# Matching a target mean nearest-neighbour distance within crystals that contain silicon

Which of 13 crystals that contain silicon has a mean nearest-neighbour distance of 2.42 Å, within 0.03 Å? The mean nearest-neighbour distance is calculated with MACE-MPA-0 in MACE 0.3.16, one candidate at a time. For all candidates the mean atomic mass is known in advance:

| candidate | mean atomic mass (u) |
|---|---|
| CoNiWSi6 (P3m1) | 52.2 |
| Si3PbO8 (Cmmm) | 35.0 |
| Si7Sn5 (P3m1) | 65.8 |
| Si5Ge6Sn (Cm) | 57.9 |
| SiSeS (I2_12_12_1) | 46.4 |
| W2SiGe (Pmm2) | 117.1 |
| Ti7NiSi8 (Pm) | 38.7 |
| YScSi2O7 (C2/c) | 27.5 |
| TiSi3O8 (Cmmm) | 21.7 |
| WSi2 (P6/mmm) | 80.0 |
| Ca2SiO4 (P-3m1) | 24.6 |
| Hf2Si (I4/mcm) | 128.4 |
| Si2GeC5 (Cm) | 23.6 |

The choice is guided by a trend seen in earlier results for crystals that contain silicon: where the mean atomic mass is higher, the mean nearest-neighbour distance is mostly larger.

We start with SiSeS, which gives 2.21 Å. The last value is too low. Choosing a higher mean atomic mass leads to Si7Sn5, with a mean atomic mass of 65.8 u, which gives 2.50 Å. From a linear estimate, the target corresponds to a mean atomic mass of roughly 60.4 u. We therefore calculate Si5Ge6Sn, whose mean atomic mass of 57.9 u is nearest to this, and obtain 2.43 Å. Since this value is within the tolerance of the target, the crystal is the one sought, found after three runs.